## Search among crystals that contain magnesium for a target band gap

We require a crystal, from 15 crystals that contain magnesium, whose band gap is 6.7 eV (tolerance 0.2 eV). Each candidate is calculated in turn with GPAW at the HSE06@PBE level. The geometries used here are those obtained from an earlier relaxation with LDA.

The candidates and their known mean atomic masses are listed below.

| candidate | mean atomic mass (u) |
|---|---|
| Mg8Te2Se3S3 (P3m1) | 48.9 |
| MgZn3O4 (Pm) | 35.6 |
| MgZnO2 (P4/mmm) | 30.4 |
| MgO (rock salt) | 20.2 |
| MgHgS2 (R3m) | 72.3 |
| MgZnCdHgTe4 (I-4) | 114.1 |
| Mg2SiSnN4 (I-4) | 31.4 |
| Mg4ZnCdO6 (P2/m) | 30.9 |
| NaMgP (P6_3mc) | 26.1 |
| MgSiO3 (Pbcn) | 20.1 |
| MgSnSeS (R3m) | 63.5 |
| MgZn2O3 (P3m1) | 33.8 |
| MgO (zinc blende) | 20.2 |
| MgCd2HgTe4 (Pm) | 120.0 |
| MgZn5Se6 (P3m1) | 68.8 |

Earlier results for crystals that contain magnesium show that those with a higher mean atomic mass mostly have a smaller band gap. This guides the choice of candidates. The first candidate is MgZnO2, with a band gap of 3.7 eV. Next comes MgSiO3, chosen for its lower mean atomic mass of 20.1 u because the last result was too low, and it yields 6.8 eV. This is the crystal sought, and the search ends after two runs.